# Finding the strain along [001] under uniaxial stress that gives CsTlBrF2 (Imm2) a chosen volume per atom

Using MACE-MPA-0+D3(BJ) in MACE, we look for the strain along [001] under uniaxial stress at which CsTlBrF2 (Imm2) reaches a volume per atom of 28.05 Å³, allowing a deviation of 0.02 Å³. We cannot choose the setting freely, because runs are possible only at -1, 0, +1 and +2 %.

The first run, at 0 %, gives 27.80 Å³. Our current result is too low. We know from physics that stretching a crystal usually gives it more volume. This points to +2 % as the next setting, and the calculation gives 28.05 Å³. This is within the tolerance of the target, so the search ends here.